## Search among aluminium-doped crystals for a given substitution energy

Target: a substitution energy of -2.744 eV, within 0.100 eV, among 8 aluminium-doped crystals. Candidates are run one by one with PBEsol in Quantum ESPRESSO. For each candidate, the change in volume per atom from earlier calculations is as follows.

```
candidate   crystal structure                      defect  change in volume (%)
ScGaInN3                 P3m1  Al-doped, cell of 24 atoms                 -0.74
Ga2InN3                Cmc2_1  Al-doped, cell of 24 atoms                 -3.00
TiSnS4                    I-4  Al-doped, cell of 30 atoms                 -1.56
SiGe5N8                    Pm  Al-doped, cell of 28 atoms                  0.33
Si3GeO8                  P2/m  Al-doped, cell of 48 atoms                  0.91
Cu2HgSiTe4              I-42m  Al-doped, cell of 32 atoms                  0.70
HfSi2SnO8               I-4m2  Al-doped, cell of 36 atoms                  1.06
GeO2                 P4_12_12  Al-doped, cell of 24 atoms                  2.45
```

Earlier results for aluminium-doped crystals show that those with a larger change in volume per atom mostly have a higher substitution energy. This guides the choice here.

The search starts with Al-doped HfSi2SnO8, which gives 2.575 eV.

That is too high, so a crystal with a smaller change in volume per atom is next: Al-doped Ga2InN3, at -3.00 %. It gives -2.737 eV.

With this result the search is complete: this crystal meets -2.744 eV.